Our task is to find, among 10 crystals of four elements, a crystal whose Young's modulus equals 240 GPa within 8 GPa. Calculations with PET-OMat-S in UPET are carried out for one candidate at a time. Earlier calculations provide the volume per atom for every candidate. These values are collected below.

| candidate | volume per atom (Å³) |
|---|---|
| AlInAg2Te4 (I-4) | 33.23 |
| BaFeHgAs2 (I-4m2) | 24.64 |
| InNiPdSb (Pmn2_1) | 18.66 |
| Nb2Cr2SiC3 (P3m1) | 11.27 |
| ZnCdSeS (P3m1) | 24.88 |
| TiNbCr2O8 (Cmmm) | 10.92 |
| SrCoCO2 (P4/mmm) | 12.03 |
| TiNiBi2Te6 (R3) | 30.59 |
| Al4Ni2AgIr (P4/mmm) | 13.60 |
| Nb8Ni2SiSb (P422) | 17.12 |

The choice is guided by a tendency seen in earlier results for crystals of four elements: a larger volume per atom mostly goes with a lower Young's modulus.

The first calculation, for Al4Ni2AgIr, yields a Young's modulus of 104 GPa. Too low a value calls for a smaller volume per atom. The next candidate is TiNbCr2O8, at 10.92 Å³, and it yields 243 GPa. This crystal is therefore the one sought, and the search ends here.